From a pool of 10 crystals with the zinc-blende structure, one candidate at a time is calculated with RPBE in Elk, with the goal of finding a band gap of 1.65 eV to within 0.07 eV. The calculations employ structures relaxed in advance with PBEsol.

The table below lists the previously known mean atomic mass of each candidate.

| candidate | mean atomic mass (u) |
|---|---|
| BN | 12.4 |
| SiC | 20.0 |
| ZnSe | 72.2 |
| NiSe | 68.8 |
| MnSe | 67.0 |
| GaN | 41.9 |
| InN | 64.4 |
| CdTe | 120.0 |
| GaP | 50.3 |
| SiSn | 73.4 |

The choice of candidates is guided by the observation, from earlier results for crystals with the zinc-blende structure, that a higher mean atomic mass tends to coincide with a smaller band gap.

CdTe is calculated first and gives 0.90 eV.

With the value too low, a lower mean atomic mass is sought, and SiSn (73.4 u) is selected. It returns 0.61 eV.

Contrary to expectation, SiSn takes the result further from the target. The mean atomic mass is thus not all that matters, and the search proceeds. Since the result lies below the target, the next candidate should have a lower mean atomic mass. The choice is GaN (41.9 u), giving 1.82 eV.

A linear estimate from the last two results suggests that the target corresponds to a mean atomic mass near 46.3 u. The nearest remaining candidate is GaP, with 50.3 u, which yields 1.68 eV.

This crystal therefore meets the criterion of 1.65 eV, and the search concludes after four runs.